# Finding the biaxial strain in the (001) plane at which ZrHfTi2O8 (I-4) reaches a target density

Calculations with MACE-MPA-0 in MACE are used to find the biaxial strain in the (001) plane at which the density of ZrHfTi2O8 (I-4) equals 6.146 g/cm³ within 0.005 g/cm³. Only the settings 0, +0.5, +1 and +1.5 % are available for calculation, and no values in between can be run.

Starting at 0 %, the result is 6.182 g/cm³. It is known that stretching a crystal usually lowers its density. Because the current value is too high, the next run used +0.5 % and obtained 6.147 g/cm³. Since the result is within the tolerance, the search ends.